The aim is to identify which of 14 crystals that contain magnesium has a mean nearest-neighbour distance of 2.7868 Å, within 0.0300 Å. The mean nearest-neighbour distance is calculated for one candidate at a time, using PBE in VASP.

The mean atomic mass is already known for each candidate and is listed in the following table.

| candidate | mean atomic mass (u) |
|---|---|
| BaCaLiMgZn2 (Pm) | 56.6 |
| Mg2Cd3SeS4 (R3m) | 59.3 |
| MgHg3Sn2Se8 (C2) | 106.8 |
| MgZn4S5 (I-4m2) | 44.6 |
| MgSi2SnO7 (C2) | 28.3 |
| LiMg2Ag3 (P-3m1) | 63.2 |
| MgZn2CdO4 (P1) | 41.4 |
| Mg2Cd4SeS5 (P3m1) | 61.5 |
| Mg2BiCl (R3m) | 73.3 |
| MgGa2N2F2 (F-43m) | 32.8 |
| MgAlGaSe4 (R3m) | 62.4 |
| Na2MgSnSe4 (C2/m) | 63.1 |
| Mg3Cu3As4 (P-43m) | 56.3 |
| MgAl4SnO8 (F-43m) | 27.1 |

In earlier results for crystals that contain magnesium, those with a higher mean atomic mass have mostly shown a larger mean nearest-neighbour distance. The search makes use of this relation when selecting candidates.

For LiMg2Ag3, the first crystal considered, the calculation gives 2.8241 Å. This is too high, so a crystal with a lower mean atomic mass is chosen next: MgAlGaSe4, with a mean atomic mass of 62.4 u. It gives 2.5021 Å. This is too low, so a crystal with a higher mean atomic mass is chosen next: Na2MgSnSe4, with a mean atomic mass of 63.1 u. It gives 2.7860 Å. The value agrees with the target of 2.7868 Å within the tolerance, so this crystal is the one being looked for.